To find the biaxial strain in the (0001) plane that gives GaInAs2 (P3m1) a mean nearest-neighbour distance of 2.501 Å within 0.001 Å, I ran revTPSS calculations in VASP 6.6.1. The available settings for runs are -1.5, -1, -0.5 and 0 %, and no others.

The first run, at 0 %, gives 2.510 Å. The value so far is too high. Since stretching a crystal usually moves its atoms apart, the next run was -0.5 %, which gave 2.505 Å. A linear estimate through the last two runs gives about -0.90 %. -1 % is the nearest setting there, with 2.500 Å. This lies within the tolerance of the target, which ends the search.